We calculate the minimum direct gap of 12 crystals that contain silicon one after another, with LDA in SIESTA, until one lands within 0.10 eV of 4.20 eV. The crystal structures come from an earlier relaxation with PBEsol.

Already known for each candidate is the mean atomic mass, listed here:

\begin{tabular}{lr}
\hline
candidate & mean atomic mass (u) \\
\hline
HfSiGe2O8 (Pmmm) & 39.99 \\
SiC (R3m) & 20.05 \\
SiGeO4 (Cmmm) & 27.45 \\
Zn2SiO4 (Pbam) & 31.83 \\
SiGeN2O (Cc) & 28.95 \\
Y2Si2O7 (C2/m) & 31.45 \\
SiGe5N8 (Pm) & 35.95 \\
SiGe3 (P-4m2) & 61.49 \\
Si2GeSnO8 (P2/m) & 31.29 \\
Zn2SiGeN4 (Pc) & 35.94 \\
SiP2O7 (P6\_3/m) & 20.20 \\
Y2Si2O7 (P2\_1/c) & 31.45 \\
\hline
\end{tabular}

The choice follows a trend seen in earlier results for crystals that contain silicon. Those with a higher mean atomic mass mostly have a smaller minimum direct gap. The first candidate is SiP2O7, with a minimum direct gap of 6.05 eV. That is too high, so the next candidate has a higher mean atomic mass: Zn2SiO4, at 31.83 u. It gives 2.53 eV. From a straight line through the last two points, the target falls at a mean atomic mass of about 26.31 u. We take SiGeO4 (27.45 u), the nearest one left, and get 2.84 eV. After three runs, no candidate remains in the expected range. Judging by the results and the rule behind the search, the wanted crystal should have a mean atomic mass between 20.20 u and 27.45 u. No untried crystal lies there. The closest result comes from SiGeO4, with 2.84 eV.